I look for the pressure at which the maximum atomic spin moment of FeW (Cmmm) comes to 1.839 μB, within 0.010 μB, using PBEsol in Quantum ESPRESSO. My calculations cover 0, 5, 10 and 15 GPa and nothing else.

I start at 0 GPa, which gives 2.001 μB. At the extreme setting used first, the computed value is too high. The remaining settings lie on a single side, and 10 GPa is taken next. It gives 1.875 μB. From a straight line through the last two points, the target should lie at about 12.9 GPa. The closest setting I can use is 15 GPa, and it gives 1.814 μB. None of the available settings gives a result within the tolerance. The target of 1.839 μB sits between the values for 10 GPa and 15 GPa, which are neighbours. Of the two, 15 GPa is closer, at 1.814 μB. Drawing a straight line between them, I estimate the target at about 13.0 GPa.